Finding a crystal with a given mean nearest-neighbour distance among crystals of three elements

Which of 10 crystals of three elements has a mean nearest-neighbour distance of 1.92 Å, within 0.03 Å? To find out, we calculate the mean nearest-neighbour distance with PBE in VASP, one candidate at a time.

To guide the search, we can use the mean atomic mass of each candidate, which is already known and given in the table.

| candidate | structure | mean atomic mass (u) |
|---|---|---|
| CrWB8 | C2/m | 32.2 |
| AlGa3P4 | Amm2 | 45.0 |
| TiTa3Si4 | Fmmm | 87.9 |
| AlAg6Bi | Pmm2 | 110.4 |
| LiInS2 | Pna2_1 | 46.5 |
| Sc2TeO2 | I4/mmm | 49.9 |
| Zr3SiO8 | Pmm2 | 35.8 |
| MnIn2Ni | P4/mmm | 85.8 |
| MnFePt2 | P4/mmm | 125.2 |
| Fe2CoNi | P4/mmm | 57.3 |

Among crystals of three elements, earlier results show that the mean nearest-neighbour distance is mostly larger when the mean atomic mass is higher. This guided which candidate we tried.

The calculation for LiInS2, the first candidate, gives 2.46 Å. We need to bring the value down, so the next crystal should have a lower mean atomic mass. We pick Zr3SiO8 (35.8 u) and get 1.91 Å. This is the crystal we were looking for, so the search ends here after two runs.